This part asks at which pressure the change in volume per atom of Hf3TiO8 (I-42m) comes to −4.946 %, with a tolerance of 0.200 %. To answer this, calculations were run with PET-OMAD-S+D3(BJ) in UPET. It should be kept in mind that runs are possible only at 4, 8, 12 and 16 GPa.

At 4 GPa, the first calculation gives −1.775 %.

Since the first result was too high and it came from the setting at the very end of the range, the search had to move in the only direction left. This led to 12 GPa, which gave −4.911 %. The result is within the tolerance, so the search is complete after two runs.